At which biaxial strain in the (001) plane does Ba2TaAlO6 (P4/mmm) attain a volume per atom of 13.27 Å³, within 0.03 Å³? MACE-MPA-0 calculations in MACE 0.3.16 address this. Within this study, simulations are restricted to -2, -1, 0, +1 and +2 %.

Initially, at 0 %, the value is 13.39 Å³. Because stretching a crystal usually gives it more volume, a result that is too high points to -1 % as the next setting. This run gives 13.27 Å³. Reaching 13.27 Å³ at -1 %, the calculation meets the target.